The target is a volume per atom of 31.3 Å³, within 0.6 Å³. There are 13 crystals of three elements to choose from. Each is calculated in turn with SevenNet-0 in SevenNet. For each candidate, the known mean atomic mass is shown in the table.

| candidate | structure | mean atomic mass (u) |
|---|---|---|
| HfPbO3 | Pnma | 87 |
| KMnS2 | C2/c | 40 |
| Al4Ni3Ag | P4/mmm | 49 |
| HfCdN2 | P3m1 | 80 |
| YHfNi4 | F-43m | 84 |
| Sc3AlO6 | Cm | 26 |
| Si2GeC | I-42d | 35 |
| Si2GeN4 | I-42d | 26 |
| Zn4Se3S | Pm | 66 |
| Ge4Sn3Pb | Amm2 | 107 |
| TiRu3O8 | Immm | 40 |
| ScGaO3 | C2/m | 33 |
| VCr2N3 | P-6m2 | 33 |

For crystals of three elements, earlier results link the mean atomic mass and the volume per atom. A higher mean atomic mass mostly means a larger volume per atom. The choice of candidates follows this rule.

For Si2GeC, the first candidate, the calculated volume per atom is 14.9 Å³. Too low. A crystal with a higher mean atomic mass is next. Ge4Sn3Pb has 107 u and gives 31.0 Å³. This is the crystal we were looking for. No more candidates are needed.